Which pressure gives Al4As3N (Amm2) a lattice parameter c of 10.5521 Å, to a tolerance of 0.0100 Å? Runs with PBEsol in VASP 6.6.1 settle the question. Results can be obtained at 0, 2, 4, 6 and 8 GPa and at no other setting.

At 4 GPa, the starting point, the result is 10.4852 Å. Given that pressure usually shortens the lattice parameters, a value that is too low points towards 0 GPa. The run at that setting gives 10.6441 Å. The straight line through the two most recent results meets the target at about 2.3 GPa. The nearest possible setting is 2 GPa, and it gives 10.5583 Å. The result meets the target within the tolerance, and the search stops here, after three runs.